Tuning the band gap of Ca2OsH6 (Fm-3m) by thickness of a film with (111) faces

Using Quantum ESPRESSO 7.5 with PBE, we change the thickness of a film with (111) faces for Ca2OsH6 (Fm-3m) until its band gap lies within 0.002 eV of 2.630 eV. Relaxation of the structures had been done earlier, with PBEsol. Only 4.1, 8.3, 12.4 and 16.5 Å are available as settings for the runs.

At 12.4 Å, the first result is 2.626 eV. The value falls short of the target. To find the direction, a second run is made at 8.3 Å. It gives 2.563 eV.

The value moved away from the target, so we turn around and try 16.5 Å, which gives 2.630 eV. The result is close enough to 2.630 eV, and the search ends here.

All runs described above appear below in the order in which they were carried out.

| thickness (Å) | band gap (eV) |
|---|---|
| 12.4 | 2.626 |
| 8.3 | 2.563 |
| 16.5 | 2.630 |